This section seeks the thickness of a film with (101) faces that brings the electron affinity of BeO (P4_2/mnm) to 1.334 eV within 0.010 eV, using a series of r2SCAN+D3(BJ) calculations in the unnamed plane-wave code. The set of settings at which calculations were possible is limited to 4.6, 7, 9.3 and 11.6 Å.

The starting point is 11.6 Å, for which the calculation returns 1.227 eV. A value that is too low at an extreme setting leaves only one direction open. Accordingly, 7 Å was examined next, and it gave 1.329 eV. The target is thus reached within the tolerance, and the search ends here.